The question is which of 15 crystals that contain indium has a band gap of 0.711 eV, within 0.100 eV. I calculated the band gap for one candidate at a time, with revTPSS in VASP. I took structures that had already been relaxed with PBEsol. For all candidates, the mean atomic mass is known beforehand:

| candidate | mean atomic mass (u) |
|---|---|
| GaInSbAs (Pm) | 95.3 |
| Al3GaIn2N6 (Cm) | 38.7 |
| GaIn3As4 (P-43m) | 89.2 |
| InAgS2 (P-4m2) | 71.7 |
| MnInNiAu (F-43m) | 106.4 |
| InAgS2 (I-42d) | 71.7 |
| Ga3InN4 (Amm2) | 47.5 |
| YAl2InN4 (Pmmm) | 39.2 |
| ScAl2InN4 (I-4) | 33.7 |
| MnInNiPt (F-43m) | 105.9 |
| In5Ag7 (Imm2) | 110.8 |
| Zr2InTlO6 (Amm2) | 59.8 |
| ScAlIn2N4 (Pm) | 44.7 |
| SrIn2H2 (P-3m1) | 63.9 |
| Y2Sc2InN5 (Immm) | 45.3 |

Among crystals that contain indium, a higher mean atomic mass mostly goes with a smaller band gap. That is what earlier results show. It guided my choice here.

1. The first candidate is GaInSbAs. Its band gap comes out as 0.000 eV.
2. Too low, so I picked InAgS2 (P-4m2), whose mean atomic mass is lower at 71.7 u. Its result is 0.306 eV.
3. A straight line through the last two results puts the target at a mean atomic mass of about 40.5 u. YAl2InN4 comes nearest among those left, at 39.2 u. It gives 0.981 eV.
4. Joining the last two results with a straight line, the target falls at a mean atomic mass of about 52.2 u. Of the remaining crystals, Ga3InN4 is closest, at 47.5 u. It gives 0.668 eV.

That settles it, after four runs in total.